The question is which strain along [111] under uniaxial stress brings the transverse strain of GeSn (zinc blende) to 0.096 %, within 0.020 %. Calculations with PBE in GPAW 26.7.0 answer it. Runs are possible only at -1, -0.5, +0.5 and +1 %.

At +0.5 %, the first result is -0.106 %. The value so far is too low. It is known that a crystal that is stretched in one direction usually shrinks across it. This points to -1 %. The run there gave 0.222 %.

The linear estimate from the last two runs is about -0.42 %. The closest setting on offer is -0.5 %. The result is 0.110 %. This is close enough to 0.096 %. The search is complete.